We want a crystal with a basal-plane Drude plasma energy of 8.47 eV, give or take 0.10 eV, from a set of 11 crystals that contain silver. Each candidate gets its own PBEsol calculation in the unnamed code. We have the Fermi velocity for all candidates from earlier calculations. They are listed here.

| candidate | mean Fermi velocity (×10⁵ m/s) |
|---|---|
| AgIr (WC type) | 3.260 |
| AgRu (R-3m) | 3.729 |
| Ag3Pd (I4/mmm) | 9.839 |
| AgRh2Ru (P3m1) | 3.011 |
| AgPt2Ru (P3m1) | 3.245 |
| TiAgPt2 (P-6m2) | 4.459 |
| Cu2AgPt (P4mm) | 8.007 |
| Zn2CuAg (P4/mmm) | 12.112 |
| AlCuAg2 (I-4m2) | 10.036 |
| TiCuAgRu (I-4m2) | 3.020 |
| AgIrRuMo (P3m1) | 4.755 |

Among crystals that contain silver, a higher Fermi velocity has mostly gone with a higher basal-plane Drude plasma energy in earlier results. That guides the choice here.

For TiAgPt2, the first candidate, the calculation gives 7.10 eV. The value falls short, so we pick Cu2AgPt, with a higher Fermi velocity of 8.007 ×10⁵ m/s. Its result is 6.98 eV. The rule of thumb fails for Cu2AgPt, whose result moved away from the target. The Fermi velocity is clearly not the whole story. Since the result is too low, we turn to AlCuAg2, which has a higher Fermi velocity (10.036 ×10⁵ m/s). It gives 8.41 eV. That does it. AlCuAg2 gives 8.41 eV, close enough to 8.47 eV.